Sought: the biaxial strain in the (0001) plane at which In2AsP (P3m1) has a volume per atom of 27.918 Å³, within 0.050 Å³. Calculated with GFN1-xTB in tblite 0.8.0. No settings other than -1, 0, +1 and +2 % are available for runs.

First run at 0 %: 27.244 Å³.

The current value is too low. It is known that stretching a crystal usually gives it more volume. The next setting is therefore +2 %, giving 27.951 Å³. That is close enough to the target, so the search stops here.